Among 13 crystals of space group Pmm2 that contain aluminium, I looked for one with a maximum zone-centre phonon frequency without LO shift of 287.84 cm⁻¹ to within 20.00 cm⁻¹. The calculations were done with PET-MAD-S 1.6 in UPET 0.3.1, one candidate at a time. The table below gives the known mean atomic mass of each candidate.

| candidate | mean atomic mass (u) |
|---|---|
| AlAsPN | 36.7 |
| NaLaAl2Ge2 | 60.2 |
| LuTiNbAl | 85.7 |
| AlIn3SbAs3 | 89.7 |
| AlInAsN | 57.7 |
| AlGaSbP | 62.4 |
| AlInBiP | 95.4 |
| Nb3Al2W3 | 110.5 |
| AlGaSbAs | 73.3 |
| Sc2AlGaN4 | 30.3 |
| Al4SbAs3 | 56.8 |
| AlCuAg2 | 76.6 |
| AlGaSbN | 58.1 |

Earlier results for crystals of space group Pmm2 that contain aluminium show that those with a higher mean atomic mass mostly have a lower maximum zone-centre phonon frequency without LO shift, so I used that to guide the choice.

I started with AlGaSbAs, which gave 345.71 cm⁻¹. Since the result is above the target, I moved to a higher mean atomic mass and took LuTiNbAl (85.7 u), which gave 286.66 cm⁻¹. Since that is close enough to 287.84 cm⁻¹, this crystal is the one the search was meant to find, and the search ends after two runs.